Target for this search: a volume per atom of 9.267 Å³ for Si3N4 (I-43d), within 0.030 Å³, set by choosing the pressure. The runs are done with WC in SIESTA 5.4.2. We can run the calculations at 0, 4, 8, 12 and 16 GPa, and at no other settings.

The search begins at 0 GPa, which gives 9.706 Å³. The value so far is too high. Because pressure lowers the volume per atom, the next run uses 4 GPa, which gives 9.555 Å³. Following a linear estimate from the last two results, the target lies near 11.6 GPa, so the next run is at 12 GPa. It gives 9.280 Å³. Here the result falls within the tolerance around the target 9.267 Å³, and the search ends.

The table below lists every run described above, in the order in which it was made.

| pressure (GPa) | volume per atom (Å³) |
|---|---|
| 0 | 9.706 |
| 4 | 9.555 |
| 12 | 9.280 |